This section determines the share of Rh replaced by Co at which the lattice parameter c of HfRh3Ir3As4 (Amm2) reaches 12.1970 Å, within 0.0300 Å, using PBE calculations in GPAW 26.7.0. Runs can be carried out at 0, 33.3, 66.7 and 100 %, and at no other setting.

The opening run is made at 0 % and gives 12.8130 Å. The value from the first run, made at the end of the available range, is too high. The search accordingly moves to the settings that remain on one side, beginning with 33.3 %, which gives 12.6177 Å. Because the previous step fell short, the setting is advanced to 66.7 %. The result is 12.4035 Å. A straight line through the last two runs reaches the target at about 99 %. The nearest available setting is 100 %, which gives 12.1761 Å. This is within the tolerance, and the search ends after four runs.